The question is at which biaxial strain in the (0001) plane the volume per atom of Mg2ZnO3 (P-6m2) reaches 11.446 Å³, within 0.010 Å³. This is answered by calculations with PBE in VASP. Runs can only be performed at the following settings: -1, -0.5, 0, +0.5 and +1 %.

The initial run was done at 0 % and yields 11.505 Å³. The value so far is too high. Since stretching a crystal usually gives it more volume, the next run uses -0.5 %, which gives 11.441 Å³. The result is close enough to the target of 11.446 Å³, and two runs were needed in total.